This search runs through 15 crystals of the Cu3Au type that contain oxygen, one calculation at a time, until one has a lattice parameter a of 4.6731 Å, within 0.0500 Å. All calculations use PBE in VASP 6.6.1. The mean atomic mass needs no new calculation, since it is known for every candidate. Here it is.

```
candidate  mean atomic mass (u)
InO3                       40.7
HfO3                       56.6
Si3O                       25.1
W3O                       141.9
Ba3O                      107.0
ZnO3                       28.3
Ni3O                       48.0
Bi3O                      160.7
Hf3O                      137.9
Mn3O                       45.2
Ga3O                       56.3
CaO3                       22.0
BO3                        14.7
AgO3                       39.0
Zn3O                       53.0
```

Previous results for crystals of the Cu3Au type that contain oxygen point to a pattern. Those with a higher mean atomic mass tend to have a larger lattice parameter a, and this pattern steers the search.

The calculation for Ni3O, the first candidate, gives 3.4835 Å. Since the value falls short, the search moves to Bi3O, whose mean atomic mass of 160.7 u is higher. It gives 4.6632 Å. The value now falls within the accepted range around the target, so this is the crystal the search was after.